**Elastic constant C12 of crystals that contain silicon: search for a target value**

The task is to find which of 10 crystals that contain silicon has an elastic constant C12 of 78.96 GPa, within 3.00 GPa. The elastic constant C12 is calculated for one candidate at a time with PET-MAD-S 1.6 in UPET. Values of volume per atom for each candidate, from earlier calculations, are listed below.

```
candidate	structure	volume per atom (Å³)
ZnSiBi2	P3m1	31.10
Si9C	R3m	18.13
TaWSi2Ge2	P4mm	14.62
NiSi2	fluorite	12.90
Mo2SiC	R-3m	12.71
TiTaSi2	R-3m	16.47
Si7SnC8	P3m1	11.06
HfWSi	P3m1	17.73
WMoSiB	P3m1	13.01
Zr2CuAuSi4	P-4m2	16.34
```

Earlier results for crystals that contain silicon show that those with a larger volume per atom mostly have a lower elastic constant C12. This guides the choice of candidates. Starting with TaWSi2Ge2, the result is 100.46 GPa. Too high. Moving to a larger volume per atom, the next run is Si9C (volume per atom 18.13 Å³), with a result of 58.39 GPa. The linear estimate is a volume per atom of about 16.41 Å³. Among the candidates not yet calculated, TiTaSi2 is closest with 16.47 Å³. It gives 79.32 GPa. With this result the target of 78.96 GPa is met. This is the crystal sought.